## The biaxial strain in the (001) plane at which MgAl2O4 (spinel) reaches a target band gap

At which biaxial strain in the (001) plane does the band gap of MgAl2O4 (spinel) come to 5.264 eV, within 0.006 eV? We determine this with PBEsol in VASP. Only the settings -1.5, -1, -0.5 and 0 % are open to calculation.

We start at 0 % and obtain 5.220 eV.

A first result below the target at the outermost setting leaves only one direction open. The search therefore turns to -0.5 % and finds 5.264 eV.

With this value inside the tolerance, no further run is needed.